A target minimum direct gap among crystals that contain mercury

The aim is a minimum direct gap of 4.16 eV (within 0.06 eV) among 16 crystals that contain mercury. LAK calculations in VASP treat one candidate at a time. Crystal structures were relaxed beforehand with PBEsol. Known values of mean atomic mass for all candidates are given in the following table.

| candidate | structure | mean atomic mass (u) |
|---|---|---|
| Cd5HgSeS5 | P3m1 | 83.49 |
| Cd5HgTe6 | P3m1 | 127.35 |
| Lu2HgS4 | spinel | 96.97 |
| Mg3HgF8 | C2/m | 35.46 |
| HgCdSe2 | P3m1 | 117.74 |
| MgHg5Se3S3 | Pm | 113.36 |
| HgCdSe2 | P-4m2 | 117.74 |
| Mg2Hg3Te5 | Imm2 | 128.84 |
| CdHg3S4 | P3m1 | 105.30 |
| Cd2Hg3Te4Se | Imm2 | 141.60 |
| Mg3HgTe3S | Pmm2 | 86.05 |
| HgPbSe2 | P3m1 | 141.43 |
| Cd5HgSe6 | P3m1 | 103.04 |
| Zn2CdHgS4 | P3m1 | 71.50 |
| CdHgS2 | R3m | 94.28 |
| Zn2HgSe2S | I-4m2 | 86.89 |

Guided by earlier results for crystals that contain mercury, in which a higher mean atomic mass mostly accompanies a smaller minimum direct gap, the search picks candidates accordingly.

For Cd5HgTe6, the first candidate, the calculated minimum direct gap is 0.85 eV.

A lower mean atomic mass is needed, and Mg3HgF8 (35.46 u) is calculated next, returning 4.13 eV.

Matching the target of 4.16 eV, this crystal is the one sought, found after two runs.